Which of 9 crystals that contain hydrogen has a maximum zone-centre phonon frequency without LO shift of 1151.80 cm⁻¹, within 30.00 cm⁻¹? The maximum zone-centre phonon frequency without LO shift is calculated for one candidate at a time, with WC in SIESTA. The volume per atom of every candidate is known from earlier calculations. We list them below.

| candidate | volume per atom (Å³) |
|---|---|
| YHO2 (Pmn2_1) | 11.2 |
| TiH (P4_2/mmc) | 9.7 |
| LaH2F (P6/mmm) | 17.1 |
| Li4AsH (I4_1/a) | 15.0 |
| KNaHI (P4mm) | 31.4 |
| MgGeH6 (R-3) | 8.7 |
| Rb2CaH4 (I4/mmm) | 20.6 |
| BaPbH6 (R-3m) | 13.1 |
| LuH2 (fluorite) | 10.1 |

For crystals that contain hydrogen, earlier results link the volume per atom and the maximum zone-centre phonon frequency without LO shift. A larger volume per atom mostly means a lower maximum zone-centre phonon frequency without LO shift. The choice of candidates follows this rule.

We start with YHO2, which gives 2443.64 cm⁻¹.

This is too high, so the next candidate has a larger volume per atom: Rb2CaH4, with 20.6 Å³. It gives 1166.50 cm⁻¹.

The result is close enough to the target of 1151.80 cm⁻¹. This crystal is the answer, found after two runs.